Problem: which of 11 crystals of space group Pm has a volume per atom of 21.06 Å³, within 0.50 Å³? The volume per atom is calculated with PET-MAD-S 1.6 in UPET, one candidate at a time. The mean atomic mass is already known for each candidate and is listed below.

| candidate | mean atomic mass (u) |
|---|---|
| Mg3In3Si2 | 59.19 |
| Cd3Sn2PbS6 | 81.18 |
| Ga3SbN4 | 48.37 |
| GaIn3As2N2 | 74.01 |
| Al3InAs2N2 | 46.70 |
| In5Ag2Au3 | 138.07 |
| B5Sb3As8 | 63.67 |
| ZnBeCd2Se4 | 76.89 |
| Mg4Ga2Ag2Se7S | 64.83 |
| WPbO5 | 67.29 |
| Si4GeSnN8 | 29.70 |

In earlier results for crystals of space group Pm, the mean atomic mass and the volume per atom mostly rise together: a higher mean atomic mass, a larger volume per atom. This trend guides the search among the candidates.

First candidate: ZnBeCd2Se4, with 24.15 Å³. Since the value exceeds the target, we move to a lower mean atomic mass and take B5Sb3As8, whose mean atomic mass is 63.67 u. The result is 20.91 Å³. The result is within the tolerance, so this is the crystal that was looked for.